Out of 13 crystals of space group I-42m, I looked for one with a formation energy of -0.44 eV/atom, within 0.04 eV/atom. Each candidate was calculated in turn using HSE06 in VASP 6.6.1. For each of the candidates, the volume per atom is known from previous calculations. These values are given below.

| candidate | volume per atom (Å³) |
|---|---|
| LiMg2GaS4 | 21.42 |
| AlAuHg2S4 | 23.35 |
| NaAlHg2S4 | 24.34 |
| In2CdSiAs4 | 26.12 |
| InCd2AuSe4 | 28.32 |
| Li3NbO4 | 11.37 |
| Ga2CdGeAs4 | 24.07 |
| Zn2InCuS4 | 20.70 |
| Cu2HgSnSe4 | 24.91 |
| Li2CdSnS4 | 22.71 |
| AlGaIn2Te4 | 30.80 |
| AlCd2AuTe4 | 32.60 |
| NbCu3Te4 | 27.39 |

Among crystals of space group I-42m, previous results show that the formation energy is mostly higher where the volume per atom is larger, so the choice was guided by the volume per atom.

For the first candidate, Li3NbO4, the formation energy is -2.52 eV/atom.

As this is too low, a crystal with a larger volume per atom was needed, and InCd2AuSe4, at 28.32 Å³, gives -0.57 eV/atom.

A linear estimate based on the last two results suggests a volume per atom of about 29.45 Å³. Of the remaining crystals, AlGaIn2Te4 (30.80 Å³) lies nearest to this, and its result is -0.42 eV/atom.

AlGaIn2Te4 comes out at -0.42 eV/atom, which meets the target of -0.44 eV/atom, so three runs were enough.